### Tuning the volume per atom of Sr2AlSbO6 (Fm-3m) by pressure

We search for the pressure that brings the volume per atom of Sr2AlSbO6 (Fm-3m) to 10.983 Å³ ± 0.060 Å³, using PBE in VASP 6.6.1. Runs are restricted to 0, 5, 10, 15 and 20 GPa, with no intermediate settings possible.

At 0 GPa, the first calculation yields 12.136 Å³. The value so far is too high. Since pressure lowers the volume per atom, the next run uses 10 GPa, which gives 11.473 Å³. The change was in the right direction but too small, so the next run is at 15 GPa. It gives 11.205 Å³. A straight line through the two latest results crosses the target at roughly 19.1 GPa. With 20 GPa as the nearest available setting, the run gives 10.966 Å³. This is within the tolerance, so the search ends after four runs.